Runs with PBE in VASP are used to find a crystal with a mean nearest-neighbour distance of 1.91 Å, within 0.01 Å. There are 10 crystals that contain oxygen to choose from, and they are calculated one at a time.

The mean atomic mass is known for all candidates. The table lists it.

| candidate | structure | mean atomic mass (u) |
|---|---|---|
| Ba3ZrSn2O9 | Cmmm | 59.0 |
| ScZn3GaO6 | R3m | 37.0 |
| ScAlO3 | P3m1 | 24.0 |
| Co4NiPdGe2O8 | C2/m | 42.1 |
| GeSnO4 | P2_1/c | 42.6 |
| Sr2MgWO6 | Fm-3m | 47.9 |
| V4Cu2O11 | C2/m | 29.8 |
| Mg4HfSiO8 | C2/m | 30.8 |
| Sr2TiCrO6 | P4/mmm | 37.1 |
| LaTiO3 | cubic perovskite | 47.0 |

Within crystals that contain oxygen, the mean nearest-neighbour distance is mostly larger where the mean atomic mass is higher. This rule from earlier results directs the search.

The first run is for V4Cu2O11. It gives 1.75 Å.

The result is too low. So the search turns to a higher mean atomic mass. The choice is GeSnO4, at 42.6 u. Its result is 1.94 Å.

By a straight line through the last two points, the target lies near a mean atomic mass of 40.6 u. Of the candidates left, Co4NiPdGe2O8 is closest, with 42.1 u. It yields 1.93 Å.

The target is lower than this. A lower mean atomic mass is needed. Sr2TiCrO6, with 37.1 u, yields 2.10 Å.

The result for Sr2TiCrO6 departs from the expected trend. The mean atomic mass does not account for everything. Further candidates follow. Since the value is above the target, a crystal with a lower mean atomic mass comes next. Mg4HfSiO8, whose mean atomic mass is 30.8 u, yields 1.91 Å.

The tolerance is met. The search ends after five runs.